One candidate at a time, LDA calculations in CP2K give the density of states near the Fermi level of 11 films with (010) faces, until one reaches 0.669 states/eV per atom within 0.020 states/eV per atom.

The table lists the mean nearest-neighbour distance of the candidates, taken from earlier calculations.

| candidate | crystal structure | film | mean nearest-neighbour distance (Å) |
|---|---|---|---|
| ZrTiSi2(010) | P2_1/m | 7.4 Å | 2.472 |
| Ni2SiGe(010) | P2_1/m | 10.1 Å | 2.245 |
| ZrNiSi2(010) | Pmn2_1 | 11.3 Å | 2.395 |
| TiMo2S4(010) | C2/m | 4.7 Å | 2.316 |
| VNi2(010) | Immm | 8.8 Å | 2.435 |
| TiSi2(010) | Fddd | 6.2 Å | 2.486 |
| Ti5Al2Si3(010) | – | 9 Å, Al at the surface | 2.464 |
| Ag3O4(010) | – | 9 Å, O at the surface | 2.002 |
| ZrTiMo2C4(010) | C2/m | 4.6 Å | 2.065 |
| TiSi(010) | Cmmm | 12.3 Å | 2.599 |
| Ag3NO3(010) | – | 9 Å, N at the surface | 2.001 |

For films with (010) faces, earlier results show mean nearest-neighbour distances and densities of states near the Fermi level rising together in most cases, and the choice of candidates follows this. The first candidate is ZrTiSi2(010), with a density of states near the Fermi level of 0.579 states/eV per atom. Too low, so we move to a larger mean nearest-neighbour distance: TiSi(010), with 2.599 Å, gives 0.661 states/eV per atom. The result is within tolerance, and the search ends with this crystal after two runs.